Screening crystals that contain sulfur for a chosen value of the elastic constant C44

To find which of 11 crystals that contain sulfur reaches an elastic constant C44 of 54.16 GPa within 2.00 GPa, the candidates are calculated one by one with PET-OMAD-S in UPET 0.3.1.

For each candidate, the volume per atom is already known from earlier calculations and is given in the following table.

```
candidate     structure  volume per atom (Å³)
WTeS              F-43m                  21.8
Re3Bi2S3          P-62m                  19.0
CaHf2W2S6        P4/mmm                  18.9
Re3S3N2           P-62m                  12.4
LiGaSnS4            I-4                  22.7
ZnCd3Hg2Se5S       P3m1                  26.8
Ti4SeS7             R3m                  18.8
ZnGa2S4             I-4                  20.4
Re3Sb2S3          P-62m                  17.7
LuS           rock salt                  18.8
CsLuS2             R-3m                  26.9
```

The choice of the next candidate draws on earlier results for crystals that contain sulfur: there, a larger volume per atom mostly accompanies a lower elastic constant C44. First, LuS is calculated, giving an elastic constant C44 of 11.40 GPa. Too low a result points to a smaller volume per atom, and Re3S3N2, at 12.4 Å³, is calculated next, yielding 53.16 GPa. Since the result is close enough to the target of 54.16 GPa, this is the crystal sought, found after two runs.